The search concerned MgPbSeS (R3m): at which pressure would its volume per atom be 25.813 Å³, within 0.200 Å³? It was carried out with PW91 in GPAW. Calculations could be performed at 0, 2, 4 and 6 GPa, and at these settings alone.

A first run was made at 0 GPa. It gave 28.084 Å³. The value obtained so far was too high. Since pressure lowers the volume per atom, the next run used 2 GPa, which gave 26.790 Å³.

A linear estimate from the last two runs placed the target near 3.5 GPa. The run was made at the nearest available setting, 4 GPa, and gave 25.763 Å³. The result was therefore close enough to the target of 25.813 Å³, and no further runs were made.